Using PET-OMAD-S in UPET, we calculate the transverse speed of sound of 10 crystals of space group R3 one by one until a value of 3.2 km/s, within 0.1 km/s, is found.

The table below gives the known mean atomic mass for every candidate.

| candidate | mean atomic mass (u) |
|---|---|
| Si13C | 26.94 |
| Li2TiMoO6 | 25.37 |
| Si13Ge | 31.27 |
| Mg2TiSnO6 | 31.12 |
| Nb3V3GaGe | 71.74 |
| Na2HfMoO6 | 41.64 |
| Ni4Si3Ge | 48.96 |
| Ga7Sb3P4 | 69.80 |
| Ba3Al3SiGe2H3 | 55.78 |
| Ru4Si3Pb | 86.97 |

For crystals of space group R3, earlier results indicate that the transverse speed of sound is mostly lower where the mean atomic mass is higher. This trend guides the search.

The first candidate is Ba3Al3SiGe2H3, with a calculated transverse speed of sound of 2.8 km/s. The value is too low. We therefore turn to Ni4Si3Ge, whose mean atomic mass is lower at 48.96 u, and obtain 2.2 km/s. The result for Ni4Si3Ge does not follow the expected trend and moves away from the target. The mean atomic mass is therefore not the sole influence, and further candidates are calculated. Being below the target, the result calls for a lower mean atomic mass. The next candidate, Si13C at 26.94 u, gives 4.9 km/s. From the last two results, a linear estimate suggests a mean atomic mass of about 40.80 u. Among the remaining crystals, Na2HfMoO6 (41.64 u) is closest, and its value is 3.3 km/s. This crystal is therefore the one sought, found after four runs.